Finding a match in effective hole mass among crystals that contain cadmium

The question is which of 11 crystals that contain cadmium has an effective hole mass of 0.47 mₑ, within 0.05 mₑ. I calculated the effective hole mass with PBE in CP2K 2026.2, one candidate at a time. The crystal structures were relaxed beforehand with a different method, r2SCAN. These are the minimum direct gap values from earlier calculations, one per candidate:

| candidate | minimum direct gap (eV) |
|---|---|
| Zn2Cd4Se3S3 (P3m1) | 0.7 |
| Mg3Zn2Cd3S8 (Pm) | 1.9 |
| Cd6Te4SeS (P3) | 0.4 |
| Mg2Cd4Se3S3 (P3m1) | 1.1 |
| MgCdSn2O6 (R3) | 1.9 |
| CdS (P6_3mc) | 1.1 |
| Cd4Te2SeS (Pm) | 0.6 |
| Mg3Zn2Cd3Se8 (Pm) | 1.2 |
| Mg3Zn2Cd3Te8 (Pm) | 1.1 |
| CdPbSeS (P3m1) | 0.8 |
| ZnCd2WN4 (Pc) | 1.6 |

For crystals that contain cadmium, earlier results suggest that those with a larger minimum direct gap mostly have a larger effective hole mass too. That helps narrow down which candidate to try.

I started with Cd4Te2SeS, which gives 0.18 mₑ. Too low. Moving to a larger minimum direct gap, the next candidate is CdPbSeS (0.8 eV), which gives 0.49 mₑ. It's within the tolerance, so this is the one. Total: two runs.